Which biaxial strain in the (001) plane gives Fe6Co5Ni (Cmmm) a strain normal to the plane of 1.57 %? We accept any result within 0.20 %. To find out, we run EAM calculations in LAMMPS 22 Jul 2025. Only the following settings can be chosen for a run: -1, -0.5, +0.5 and +1 %.

Our starting point is +1 %. There the calculation gives -1.56 %. The current value is too low. Here the physics helps, since a crystal that is stretched in a plane usually gets thinner across it. The next setting is therefore +0.5 %. It gives -0.78 %.

A linear estimate from the last two runs points to about -1.01 %. We cannot use that exact value. The closest setting is -1 %, and it gives 1.58 %. This value lies within the tolerance. The search ends after three runs.